For ZrRuP (P-62m), we search for the biaxial strain in the (11-20) plane that gives a volume per atom of 14.90 Å³ within 0.02 Å³. The calculations use PET-OMAD-S in UPET. Calculations are possible at -1, -0.5, 0, +0.5 and +1 % and at no intermediate or further settings.

A first calculation at +1 % gives 15.08 Å³.

So far the result is too high, and stretching a crystal usually gives it more volume. The search therefore continues with 0 % and obtains 14.90 Å³.

This lies within the tolerance of the target, so the search ends.